# Adjustment of pressure to reach a set density for Ta3SeI7 (P6_3mc)

This search determined the pressure at which the density of Ta3SeI7 (P6_3mc) equalled 8.2 g/cm³ within 0.1 g/cm³, using PET-MAD-S 1.6+D3(BJ) in UPET 0.3.1. The runs were restricted to the following settings: 0, 2, 4 and 8 GPa.

Starting at 0 GPa, the calculation returned 7.4 g/cm³. The result up to this point was too low. Because pressure raises the density, the setting was changed to 2 GPa. This gave 7.9 g/cm³. From the last two runs, a linear estimate placed the target at roughly 3.2 GPa. The nearest setting available was 4 GPa, which gave 8.2 g/cm³. The result lay within the tolerance around the target of 8.2 g/cm³, so no further run was made.